# Picking a crystal by its maximum zone-centre phonon frequency without LO shift from crystals of space group I-4m2

We look for a maximum zone-centre phonon frequency without LO shift of 742.43 cm⁻¹, within 20.00 cm⁻¹, among 12 crystals of space group I-4m2, calculating one candidate at a time with PET-OMAD-S in UPET 0.3.1.

Here is the mean nearest-neighbour distance of each candidate, as found in earlier calculations.

| candidate | mean nearest-neighbour distance (Å) |
|---|---|
| In2BAsP2 | 2.3281 |
| Si5Ge | 2.3606 |
| ScGeSbSe4 | 2.7030 |
| BaMgAgGe2 | 2.7952 |
| TiTaNb2C4 | 2.1869 |
| In2GeTe4 | 2.8728 |
| ZrNiRuSi2 | 2.4326 |
| NaLiPdH4 | 1.8469 |
| TiMoC | 2.0394 |
| TiWC | 2.0526 |
| MgHg2SeS2 | 2.5171 |
| AlGa2AsP2 | 2.3807 |

Among crystals of space group I-4m2, a larger mean nearest-neighbour distance mostly goes with a lower maximum zone-centre phonon frequency without LO shift, according to earlier results. This helps us choose. Candidate one is TiTaNb2C4, and its maximum zone-centre phonon frequency without LO shift is 649.95 cm⁻¹. Too low. We pick a crystal with a smaller mean nearest-neighbour distance, TiMoC (2.0394 Å), and get 742.10 cm⁻¹. That is close enough to the target of 742.43 cm⁻¹, so this crystal is the answer.